## Selection from crystals that contain arsenic by maximum zone-centre phonon frequency without LO shift

We search 11 crystals that contain arsenic for one with a maximum zone-centre phonon frequency without LO shift of 219.9 cm⁻¹ to within 8.0 cm⁻¹, computing each candidate in turn with MACE-MPA-0+D3(BJ) in MACE 0.3.16.

For each candidate, the mean nearest-neighbour distance is known from earlier calculations and is listed below.

| candidate | structure | mean nearest-neighbour distance (Å) |
|---|---|---|
| Al2SbAs | R3m | 2.499 |
| ZnAl4As4Se | R3m | 2.436 |
| Mg3ZnSi4As8 | P1 | 2.411 |
| Al2InSbAs2 | Imm2 | 2.516 |
| SbAsP2 | P1 | 2.438 |
| Ga3B2SbAs4 | R3m | 2.265 |
| In3AsP2 | I-4m2 | 2.579 |
| As2Se2O | P4/nmm | 2.358 |
| In3AsPN | Cm | 2.316 |
| AlGa5As6 | Cm | 2.453 |
| As4Te4SeS | P2/m | 2.777 |

Prior data on crystals that contain arsenic link a larger mean nearest-neighbour distance with a lower maximum zone-centre phonon frequency without LO shift in most cases. This relation directs the search. Starting with AlGa5As6, we obtain a maximum zone-centre phonon frequency without LO shift of 342.8 cm⁻¹. Since the value lies above the target, we choose As4Te4SeS, a crystal with a larger mean nearest-neighbour distance (2.777 Å). It returns 218.5 cm⁻¹. With the target of 219.9 cm⁻¹ met, this crystal is the one sought, found after two runs.